This example shows how to search 11 crystals that contain potassium for a refractive index of 1.70, to within 0.03, by calculating the refractive index of one candidate at a time with r2SCAN in the unnamed plane-wave code. The table below lists the band gap of each candidate, taken from earlier calculations.

| candidate | structure | band gap (eV) |
|---|---|---|
| KClO3 | R3m | 5.5 |
| KCl | rock salt | 5.8 |
| K2NaSbS4 | I-42m | 2.7 |
| KNbO3 | P4mm | 2.0 |
| KNaLi6Pb2O8 | P1 | 2.0 |
| K2TaSbO6 | Fm-3m | 3.4 |
| K4I3Cl | Im-3m | 4.2 |
| KNbO3 | Amm2 | 2.5 |
| KTaO2 | P6_3/mmc | 1.5 |
| KCdCO3F | P-6m2 | 2.7 |
| CsKTl2O2 | P-1 | 1.7 |

Among crystals that contain potassium, a larger band gap has mostly gone with a lower refractive index in earlier results, and this helps us decide what to try next.

We start with CsKTl2O2, whose refractive index comes out as 2.13. Too high. Following the rule of thumb, we move to a larger band gap and try K2TaSbO6 (3.4 eV), which gives 2.05. Since the value is too high, we look for a larger band gap. K4I3Cl has 4.2 eV, and its result is 1.71. This is close enough, so this crystal is our answer after three runs.